Using PBEsol in VASP, candidates from 10 films with (010) faces are calculated in turn to find a band gap of 2.7 eV, within 0.1 eV.

Mean nearest-neighbour distance of each candidate, from earlier calculations:

```
candidate	crystal structure	film	mean nearest-neighbour distance (Å)
Sc3AlN4(010)	C2/m	4.6 Å	2.0144
TeO2(010)	P2_12_12_1	7.4 Å	1.8909
ZrHf2TiN4(010)	C2/m	7.9 Å	2.1020
Pt3TeSe4S(010)	Cm	5.7 Å	2.4175
TaNbW2Mo2(010)	Amm2	6.8 Å	2.7119
Ga2InP3(010)	Imm2	11.8 Å	2.3682
VW2CN2(010)	Amm2	8.5 Å	2.0747
RuAs2(010)	Pnnm	15.4 Å	2.4104
MgSiN2(010)	Pna2_1	6.5 Å	1.7745
CeSi(010)	Pnma	5.8 Å	2.6987
```

Among films with (010) faces, a larger mean nearest-neighbour distance has mostly gone with a smaller band gap in earlier results, so that guides which candidate to try. First candidate: Sc3AlN4(010), with a band gap of 0.3 eV. Since the value is too low, MgSiN2(010) is tried next for its smaller mean nearest-neighbour distance of 1.7745 Å. It gives 2.7 eV. This is the crystal sought, and the search ends.